### Finding the uniaxial strain along z that gives CdF2 (fluorite) the wanted band gap

To find the uniaxial strain along z that gives CdF2 (fluorite) a band gap of 2.81 eV (within 0.01 eV), I ran the unnamed code with PBEsol at several settings. The calculations can only be done at -2, -1, -0.5, 0, +0.5, +1, +1.5, +2, +2.5 and +3 %, so those are the values to pick from.

At 0 %, the result was 2.94 eV.

That was above the target, and one run can't show the direction. A second run at +1 % gave 2.90 eV.

A linear estimate from the last two runs puts the target near +3.25 %. I used +3 %, the closest setting available. The result was 2.81 eV.

This lies within the tolerance of the target. The search took three runs.

All runs are in the table below, first to last.

| strain (%) | band gap (eV) |
|---|---|
| 0 | 2.94 |
| 1 | 2.90 |
| 3 | 2.81 |